**Target band gap of RhSbSe (P2_13): search over share of Rh replaced by Ir**

At which share of Rh replaced by Ir does the band gap of RhSbSe (P2_13) reach 1.43 eV, within 0.03 eV? This is determined by calculations with MN15-L in VASP. Relaxation of the crystal structures had been carried out with HSE06 in advance. No settings other than 0, 25, 50, 75 and 100 % were considered in the calculations.

The search is started at 75 %, where 1.24 eV is obtained. As the value is too low and a single run gives no direction, a further run at 100 % is required. It gives 1.42 eV. The target 1.43 eV is thereby reached within the tolerance, and no further runs were made.